Among 9 films that contain titanium, we search for one with a work function of 4.60 eV within 0.06 eV. Candidates are computed one by one using PBEsol in Quantum ESPRESSO 7.5.

Previously calculated values of the mean nearest-neighbour distance for all candidates are collected in the table that follows.

```
candidate,crystal structure,film,mean nearest-neighbour distance (Å)
TiNbC2(10-10),R-3m,3.6 Å,2.045
Hf5TiC6(100),C2/m,4.8 Å,2.220
HfTiN2(10-10),P-3m1,6.2 Å,2.023
TiAu4(100),I4/m,6.5 Å,2.751
HfTiSi4(001),P2/c,9.0 Å,2.511
Ti2NiPtSi2(010),P2_1/m,7.4 Å,2.378
TiW2(001),Fmmm,6.7 Å,2.678
TiZn2Pd(110),P4/mmm,4.2 Å,2.606
Ti2CN(11-20),R-3m,6.0 Å,1.998
```

The choice of candidates relies on a trend from earlier results for films that contain titanium: a larger mean nearest-neighbour distance mostly goes with a larger work function.

The calculation for Hf5TiC6(100) comes first and returns 3.66 eV. Next is TiW2(001), whose mean nearest-neighbour distance of 2.678 Å is larger. Its result is 5.14 eV. Linear estimation from the latest pair suggests a mean nearest-neighbour distance near 2.511 Å, so HfTiSi4(001) (2.511 Å) is next, yielding 4.71 eV. Following a straight line through the last two results points to a mean nearest-neighbour distance of roughly 2.468 Å. The nearest candidate, Ti2NiPtSi2(010) with 2.378 Å, gives 4.63 eV. This identifies the crystal sought, which concludes the search.